SnC (zinc blende): biaxial strain in the (001) plane required for a target density

For SnC (zinc blende), the aim is a density of 6.910 g/cm³, within 0.010 g/cm³, by adjusting the biaxial strain in the (001) plane. Each run is calculated with PET-MAD-S 1.6+D3(BJ) in UPET. Calculations are available only at -1.5, 0, +1.5 and +3 %.

The first run, at 0 %, gives 6.808 g/cm³. It is known that stretching a crystal usually lowers its density. As the current value is too low, the next run uses -1.5 % and gives 6.913 g/cm³. This falls within the tolerance, which concludes the search. Interpolation between the runs puts exactly 6.910 g/cm³ at about -1.46 %.